Out of 12 films that contain oxygen, I want one whose ionisation energy comes to 7.87 eV within 0.20 eV. The calculations use LDA in Quantum ESPRESSO 7.5, and I do them for one candidate at a time.

The table below lists the mean nearest-neighbour distance of each candidate from earlier calculations.

```
candidate        crystal structure                     film  mean nearest-neighbour distance (Å)
Cu2O(111)                    Pn-3m                    7.2 Å                               1.8077
LaYO3(010)                  P2_1/m                    7.5 Å                               2.2029
Ag6SeO2(111)                     –   8 Å, Se at the surface                               2.0928
MgCdO2(001)                      –   8 Å, Cd at the surface                               2.0866
KScO2(11-20)                  R-3m                    4.8 Å                               2.1744
TiSiO4(010)                   Cmmm                    6.2 Å                               1.7693
Al2CO(11-20)                 P-6m2                    6.9 Å                               1.9098
LiGaO2(11-20)                 R-3m                    5.8 Å                               1.8870
TiO2(100)                     C2/m                   11.6 Å                               1.8292
ZrTiO4(100)                   P2_1                    4.8 Å                               1.8969
Li3Zn2SbO6(010)               C2/m                    4.5 Å                               1.9256
Ga3InO6(100)                     –  12 Å, In at the surface                               1.8629
```

Earlier results for films that contain oxygen show that those with a larger mean nearest-neighbour distance mostly have a lower ionisation energy. This relation guides the choice among the candidates.

Starting with Ga3InO6(100), I obtain an ionisation energy of 6.94 eV. Since the result is below the target, I picked a crystal with a smaller mean nearest-neighbour distance: TiSiO4(010), at 1.7693 Å. It gives 8.04 eV. That matches the target of 7.87 eV, and the search ends after two runs.